Searching crystals that contain strontium for a desired effective electron mass

Among 12 crystals that contain strontium, we look for one with an effective electron mass of 0.57 mₑ, within 0.01 mₑ, calculating the effective electron mass with PW91 in FLEUR MaX-R8.1 for one candidate at a time. The crystal structures had been relaxed with PBEsol before these calculations. For reference, the table below lists the band gap of each candidate, taken from earlier calculations.

```
candidate   structure  band gap (eV)
BaSrScTaO6      F-43m           3.20
BaSrHf2O6      P4/mmm           3.76
Sr2GaSbO6       Fm-3m           1.13
BaSrF4           R-3m           6.90
BaSrCa2F8        P2/m           6.74
SrHCl        P6_3/mmc           3.65
Sr2TiPbO6        I4/m           1.76
SrPbF4           R-3m           4.64
SrPbO2           Pma2           1.25
Sr2ZrSnO6        I4/m           4.22
Sr2ZrSnO6      P4/mmm           2.80
SrS         rock salt           2.43
```

Earlier results for crystals that contain strontium show that those with a larger band gap mostly have a larger effective electron mass, and we use this to guide the choice among them. The first candidate is SrHCl, with an effective electron mass of 0.62 mₑ. This is too high, so we turn to a crystal with a smaller band gap: Sr2ZrSnO6 (P4/mmm), whose band gap is 2.80 eV. It gives 0.33 mₑ. The value lies below the target, so we move to BaSrScTaO6, whose larger band gap of 3.20 eV should help. It gives 0.57 mₑ. This is close enough to 0.57 mₑ to satisfy the tolerance, and we take this crystal as the result.